# Search for a given electron affinity among films that contain chlorine

Among 11 films that contain chlorine, one is sought whose electron affinity equals 2.079 eV, to within 0.100 eV. Candidates are calculated one after another with PBE, using VASP 6.6.1.

Previous calculations have established the band gap of each candidate, and these values are summarized in the table.

```
candidate,crystal structure,film,band gap (eV)
TlCl(001),rock salt,6.5 Å,3.4
Cu3Ag2BrCl4(11-20),R3m,5.9 Å,1.4
AlCuNCl(11-20),P3m1,6.5 Å,1.5
CaCdAsCl(11-20),P-6m2,4.7 Å,2.0
LiYNCl(11-20),R3m,7.0 Å,1.9
TiBrCl(100),P4/nmm,11.5 Å,0.5
Li2ICl(11-20),R-3m,4.0 Å,4.4
Cs3K2Cl5(110),P4/mmm,5.7 Å,4.2
CuBiSCl2(100),Cmcm,8.0 Å,0.9
Na5Br4Cl(100),I4/mmm,6.3 Å,3.3
Cs2SnCl6(100),Fm-3m,7.6 Å,2.9
```

Earlier results for films that contain chlorine show that those with a larger band gap mostly have a smaller electron affinity, and this tendency guides the choice of candidates. Starting with CaCdAsCl(11-20), the calculated electron affinity amounts to 2.753 eV. The value lies above the target. The next candidate is therefore Cs2SnCl6(100), with a larger band gap of 2.9 eV, and its calculation yields 4.288 eV. Against the expectation from the rule of thumb, Cs2SnCl6(100) gives a value further from the target. The band gap is therefore not the sole factor, and the search proceeds. Since the value exceeds the target, the search turns to a crystal with a larger band gap, namely Li2ICl(11-20) (4.4 eV). The result is 2.086 eV. The result matches the target of 2.079 eV, so this crystal is the one sought, found after three runs.